# Setting the minimum direct gap of TlGeI3 (R3m) by varying the strain along [0001] under uniaxial stress

Calculations with r2SCAN in GPAW are used to find the strain along [0001] under uniaxial stress at which TlGeI3 (R3m) has a minimum direct gap of 1.19 eV, to within 0.01 eV. No settings other than -0.8, 0, +0.8 and +1.6 % were considered in the runs.

At 0 %, the first run yields 1.09 eV. As the result is too low and its dependence on the setting is not yet known, +1.6 % is tried as a second point. It yields 1.19 eV. With this, the tolerance is satisfied. In total, two runs were made.